Volume per atom of TaPt3 (Pmmn) as a function of biaxial strain in the (001) plane

The question is which biaxial strain in the (001) plane brings the volume per atom of TaPt3 (Pmmn) to 14.902 Å³, within 0.020 Å³. It is answered with PBEsol in VASP. The data set covers -3, -2, -1 and 0 % and no other settings.

We start at 0 %. This gives 15.364 Å³. The current value is too high. The next setting is −1 %, because stretching a crystal usually gives it more volume. The result is 15.198 Å³. A straight line through the last two runs reaches the target at about −2.8 %. The nearest available setting is −3 %. It gives 14.892 Å³. This matches the target of 14.902 Å³ within the tolerance. The search stops after three runs.